## Searching crystals that contain aluminium for a set elastic constant C13

The task was to find, among 9 crystals that contain aluminium, one whose elastic constant C13 was 30.24 GPa within 2.00 GPa. Candidates were calculated one at a time with PET-OMat-S in UPET 0.3.1. Values of volume per atom for all candidates were already available from earlier calculations:

| candidate | structure | volume per atom (Å³) |
|---|---|---|
| Zr4ZnAlC2 | P-6m2 | 17.30 |
| Ti6AlBSb | P-6 | 16.27 |
| Al3Ga2SbAs4 | R3m | 24.94 |
| Al4Co2NiPt | P4/mmm | 12.50 |
| GaAlAs2 | P4/mmm | 19.08 |
| AlInCu2Te4 | I-4 | 29.54 |
| AlGa5As6 | R3 | 23.77 |
| BeAl2SiAs4 | I-42m | 21.47 |
| Al8Si5B | R-3m | 20.00 |

Earlier results for crystals that contain aluminium showed that those with a larger volume per atom mostly had a lower elastic constant C13, and this guided the choice.

First, Al4Co2NiPt was calculated and gave 158.39 GPa. This was too high, so the next candidate had a larger volume per atom: Al3Ga2SbAs4, at 24.94 Å³. It gave 29.58 GPa. With this result the crystal was identified, and the search was complete.